Search among crystals of space group R3m that contain germanium for a crystal with a set effective hole mass

It is to be found which of 13 crystals of space group R3m that contain germanium reaches an effective hole mass of 0.247 mₑ to within 0.050 mₑ. For this, PBEsol calculations in VASP 6.6.1 are run on one candidate at a time. Below, the candidates are listed together with their band gap, known from earlier calculations.

```
candidate    band gap (eV)
GePbTeS              0.414
GeSnN2               0.864
Ba4GeTe4Se           0.726
GePb4Te4Se           0.447
Hf4NiPt3Ge4          0.787
CsGeI3               0.381
Ti2NiPtGe2           0.813
HfGeO3               3.531
Si4Ge3SnC8           1.191
SiGeSn2O8            2.367
Si13Ge               0.421
Si3Ge4               0.337
Ge2SiN4              1.902
```

For crystals of space group R3m that contain germanium, it is known from earlier results that a larger band gap mostly goes with a larger effective hole mass. Candidates are chosen with this in mind.

1. A first calculation was made for SiGeSn2O8, giving 2.811 mₑ.
2. The last result lies above the target, which points to a crystal with a smaller band gap. Si3Ge4, at 0.337 eV, produces 0.121 mₑ.
3. The linear estimate based on the last two results is a band gap of about 0.432 eV. Since Si13Ge, with 0.421 eV, comes nearest among the remaining candidates, it was chosen, and 0.215 mₑ was found.

This is the crystal that was looked for, and no further candidates are examined. In total, three runs were required.